Choosing the pressure that gives MgS (rock salt) a target maximum zone-centre phonon frequency without LO shift

The task in this exercise is to find the pressure that brings the maximum zone-centre phonon frequency without LO shift of MgS (rock salt) to 279.31 cm⁻¹, to within 4.00 cm⁻¹, using PET-OMAD-S as implemented in UPET. Calculations are available only at the following settings: 0, 2.5, 5 and 10 GPa.

Starting at 0 GPa, the calculation yields 250.39 cm⁻¹.

Since the opening run sat at an end of the available settings and fell short of the target, the search can move in one direction only. The next candidate is 2.5 GPa, which yields 276.51 cm⁻¹. That value lies close enough to the target of 279.31 cm⁻¹, and the search stops after two runs.